## Setting biaxial strain in the (100) plane to reach a chosen volume per atom in GaCuAsCl (I2_12_12_1)

This brief records a search for the biaxial strain in the (100) plane that brings the volume per atom of GaCuAsCl (I2_12_12_1) to 22.817 Å³, to within 0.020 Å³, using PET-OMat-S as implemented in UPET 0.3.1. The admissible settings are limited to -2.4, -1.6, -0.8 and 0 %.

A first calculation is made at 0 %, with the result 22.971 Å³. At this stage the result is too high. It is known that stretching a crystal usually gives it more volume. The search therefore moves to -0.8 %, where the value is 22.807 Å³. The target is thereby reached within the tolerance, which ends the search after a total of two runs. By interpolation, a value of precisely 22.817 Å³ corresponds to roughly -0.751 %.